# Finding a crystal with a target surface energy among films with (11-20) faces

Here the search is over 8 films with (11-20) faces for a surface energy of 1.229 J/m², allowing 0.050 J/m². The calculations are done one at a time with PBE in the unnamed plane-wave code.

Earlier calculations give the mean nearest-neighbour distance for every candidate, listed below.

```
candidate           crystal structure   film  mean nearest-neighbour distance (Å)
CdHg2Te2Se(11-20)                P3m1  6.9 Å                                2.741
Al2InN3(11-20)                   P3m1  8.1 Å                                1.900
TaVC2(11-20)                     R-3m  9.2 Å                                2.085
Ga2InSbAs2(11-20)                P3m1  6.4 Å                                2.541
Ga3InSb2As2(11-20)               P3m1  4.3 Å                                2.514
In2CS(11-20)                      R3m  5.8 Å                                2.264
Ga2InAs2P(11-20)                 P3m1  8.2 Å                                2.460
Cd2Hg2Te3Se(11-20)                R3m  6.9 Å                                2.754
```

Among films with (11-20) faces, the earlier results show a trend: a larger mean nearest-neighbour distance mostly comes with a lower surface energy. This tells us where to look.

Starting with Cd2Hg2Te3Se(11-20), the calculated surface energy is 0.170 J/m². The value is below the target. A crystal with a smaller mean nearest-neighbour distance is needed, so I took Ga2InAs2P(11-20) (mean nearest-neighbour distance of 2.460 Å), and it gives 0.470 J/m². That is too low, so the next candidate should have a smaller mean nearest-neighbour distance: In2CS(11-20), with 2.264 Å. It gives 0.801 J/m². Fitting a straight line to the last two results suggests a mean nearest-neighbour distance of about 2.011 Å. Among the remaining candidates, TaVC2(11-20) (2.085 Å) is nearest, and it gives 3.124 J/m². So the search stops here without a hit. From what we have computed and the rule we followed, the mean nearest-neighbour distance of the wanted crystal should lie between 2.085 Å and 2.264 Å. None of the remaining untried candidates lies there, and the nearest value we found was 0.801 J/m², for In2CS(11-20).